A screen of crystals that contain nitrogen for a given Young's modulus

Target: a Young's modulus of 129.76 GPa ± 10.00 GPa, sought among 14 crystals that contain nitrogen. Each candidate is a separate PET-OMAD-S calculation in UPET 0.3.1.

The table below lists the formation energy of each candidate, taken from earlier calculations.

| candidate | structure | formation energy (eV/atom) |
|---|---|---|
| Sc3AlGa2N6 | C2/m | -1.297 |
| Zr3InN4 | Pm-3m | -1.321 |
| AlGa2N3 | P3m1 | -0.902 |
| LaIn2N3 | P-3m1 | -0.287 |
| LuScIn2N4 | Cm | -0.824 |
| ZrTi2WN2 | Amm2 | -1.183 |
| HgSnAsN | P3m1 | 0.442 |
| CdGeN2 | P3m1 | 0.203 |
| Ta4NbVN6 | P-6 | -1.265 |
| LiCdN | half-Heusler | -0.025 |
| Zr6PC2N | R3 | -1.037 |
| B5P3N2 | Imm2 | -0.436 |
| MgAl4SnN6 | Cm | -1.126 |
| Ti3CN2 | C2/m | -1.668 |

Among crystals that contain nitrogen, a higher formation energy has mostly gone with a lower Young's modulus in earlier results. The search used this as a guide.

First candidate: LaIn2N3, 237.11 GPa.

The value is above the target, so CdGeN2 is chosen for its higher formation energy of 0.203 eV/atom. Its result is 132.83 GPa.

This crystal is therefore the one sought, and the search ends here.